The task is to find, among 11 crystals of space group Pm-3m, one whose linear thermal expansion coefficient at 300 K equals 18.27 ×10⁻⁶/K to within 0.40 ×10⁻⁶/K. Candidates are calculated one after another with PBEsol, using VASP 6.6.1.

Each candidate's formation energy is known from earlier work of this kind and is shown in the following table.

```
candidate	formation energy (eV/atom)
Ca3CdF8	-3.517
Sc3SnB	-0.638
LaY3Se4	-1.868
Sr3SbN	-0.997
CaCd3F8	-2.620
TiAl3N4	-1.398
TiGa3N4	-0.495
HfNb3C4	-0.746
BaCa3S4	-2.088
CsK3F4	-2.667
SrCa3O4	-2.968
```

The choice of candidates is guided by a trend seen in earlier results for crystals of space group Pm-3m, in which a higher formation energy is mostly accompanied by a smaller linear thermal expansion coefficient at 300 K. For SrCa3O4, the first crystal examined, the result is 13.11 ×10⁻⁶/K. Since the value is too low, the next candidate should have a lower formation energy. Ca3CdF8, with -3.517 eV/atom, gives 18.11 ×10⁻⁶/K. That matches the target of 18.27 ×10⁻⁶/K, so this crystal is the one being looked for.